Here we look for the biaxial strain in the (001) plane at which the strain normal to the plane of ScAl2InO6 (P2_1/c) equals 0.30 %, within 0.06 %, based on r2SCAN calculations in the unnamed code. Runs are available only at the following settings: -1, -0.5, +0.5 and +1 %.

Starting at +1 %, the calculation gives -0.57 %. Going to +0.5 % is the natural next step, because the value is too low and a crystal that is stretched in a plane usually gets thinner across it. The run at +0.5 % gives -0.28 %. A linear estimate from the last two runs points to about -0.50 %. The run is made at -0.5 %, the nearest available setting, and yields 0.29 %. That is within the tolerance, so the search ends here.

The following table gathers every run described so far, listed in the order they were done.

| strain (%) | normal strain (%) |
|---|---|
| 1 | -0.57 |
| 0.5 | -0.28 |
| -0.5 | 0.29 |